Among 15 crystals that contain indium, the aim was to find one with a formation energy of -1.6529 eV/atom within 0.0600 eV/atom. The formation energy was calculated for one candidate at a time with PBE in the unnamed plane-wave code.

The table below gives the mean nearest-neighbour distance for each candidate, as obtained in previous calculations.

| candidate | mean nearest-neighbour distance (Å) |
|---|---|
| In6SbAs2P3 (P31m) | 2.6275 |
| Al3Ga2InP6 (Cm) | 2.3937 |
| Sc8Al2GaInN12 (P-1) | 2.1850 |
| Sc3GaInN5 (Cm) | 2.1879 |
| Al3In3Sb2AsP3 (P31m) | 2.5549 |
| GaIn2Sb3 (Imm2) | 2.7549 |
| LaInPt (P-62m) | 2.9747 |
| Ga3InO6 (Cm) | 1.9076 |
| In6CoCu2Ag3 (P2/m) | 2.7359 |
| In2CS (R3m) | 2.2978 |
| In2Ag2IBr2Cl (P4mm) | 2.8946 |
| GaIn2SbAs2 (Imm2) | 2.5904 |
| YScInN3 (Imm2) | 2.3076 |
| AlInAs2 (Ima2) | 2.5286 |
| Sc4InN5 (R-3m) | 2.2645 |

Candidates were selected using the trend found earlier for crystals that contain indium: a larger mean nearest-neighbour distance mostly came with a higher formation energy. The initial candidate, Sc4InN5, gave a formation energy of -1.4310 eV/atom. The value was above the target. A crystal with a smaller mean nearest-neighbour distance, Sc8Al2GaInN12 at 2.1850 Å, was calculated next and yielded -1.3676 eV/atom. The rule of thumb failed for Sc8Al2GaInN12, whose result lay further from the target. The mean nearest-neighbour distance alone was therefore not decisive, and the search went on. As the last result was too high, the search moved to a smaller mean nearest-neighbour distance and took Ga3InO6 (1.9076 Å), giving -1.6621 eV/atom. The search was concluded with Ga3InO6, which yielded -1.6621 eV/atom after three runs.